Which pressure brings the volume per atom of AlIr (CsCl type) to its target value

We have been determining, by calculation with PBEsol in the unnamed plane-wave code, which pressure gives AlIr (CsCl type) a volume per atom of 13.05 Å³ to within 0.02 Å³. The calculations could only be carried out at 0, 2, 4, 6 and 8 GPa, so the answer has to be read from these settings.

The search opened with a run at 0 GPa, which gave 13.36 Å³. Since pressure lowers the volume per atom, and the value found so far was too high, the search shifted to 2 GPa, where the result was 13.25 Å³. A linear estimate from the latest two points places the target at roughly 5.6 GPa, and the run at the nearest setting, 6 GPa, returned 13.05 Å³. Since this is within the tolerance, the search was complete.